To find the biaxial strain in the (100) plane at which AlGa3O6 (Cm) has a volume per atom of 10.608 Å³, within 0.010 Å³, a series of PBE calculations was run in VASP. Only the settings -2.4, -1.6, -0.8 and 0 % were available for the runs.

Starting from -2.4 %, the first result is 10.504 Å³. At this point the result is too low. It is known that stretching a crystal usually gives it more volume. This points the search toward -0.8 %, where the value is 10.646 Å³.

A linear estimate from the last two results places the target near -1.23 %, so the next run is at -1.6 %, the closest available setting. It yields 10.576 Å³. Both neighbouring settings, -1.6 % and -0.8 %, miss the tolerance, although the target of 10.608 Å³ lies between their results. The search therefore reports -1.6 % as the closest, with 10.576 Å³. Interpolating linearly between the two results gives an estimate of about -1.23 %.